# Progress on screening crystals of space group C2 that contain selenium by mean nearest-neighbour distance

We have 12 crystals of space group C2 that contain selenium and want one whose mean nearest-neighbour distance is 2.62 Å, give or take 0.02 Å. The mean nearest-neighbour distance is calculated with PBE in GPAW, one candidate at a time.

The mean atomic mass is already known for every candidate and is listed below.

| candidate | mean atomic mass (u) |
|---|---|
| In2Cu2TeSe2S | 84.29 |
| GaAgSeS | 72.16 |
| Al2Ag2TeSe3 | 79.28 |
| Ge6Te3Se2S | 84.05 |
| ZrSnSe2S2 | 72.00 |
| Sn6Te3Se2S | 107.09 |
| Ta3NbGe2Se2 | 117.37 |
| TaNb3Ge2Se2 | 95.36 |
| Te5Se | 119.50 |
| Al2Cu2Se3S | 56.25 |
| Si2SeS3 | 38.55 |
| Pb6Te3Se2S | 151.33 |

Among crystals of space group C2 that contain selenium, a higher mean atomic mass has mostly gone with a larger mean nearest-neighbour distance in earlier results, so that is our guide here.

The first candidate is Pb6Te3Se2S, and it gives 3.03 Å. The result is above the target, so the next pick has a lower mean atomic mass. That is TaNb3Ge2Se2, with 95.36 u, and it gives 2.63 Å. With that, we have found the crystal we wanted, and no further candidates need checking.